The aim is to determine the biaxial strain in the (001) plane at which the mean nearest-neighbour distance of AlP (zinc blende) reaches 2.3769 Å to within 0.0008 Å. The question is addressed through calculations with PET-OMat-S in UPET 0.3.1. Runs were possible at -1, -0.5, 0, +0.5 and +1 % only, and the discussion below is confined to these settings.

As a starting point, the calculation at 0 % gives 2.3851 Å.

At -0.5 %, the calculation gives 2.3809 Å. This setting was selected because the preceding value was too high and because stretching a crystal usually moves its atoms apart.

A straight line through the last two results reaches the target at about -0.98 %. The nearest available setting is -1 %, which gives 2.3768 Å.

The value of 2.3768 Å obtained at -1 % meets the target. The search thus concludes after three runs.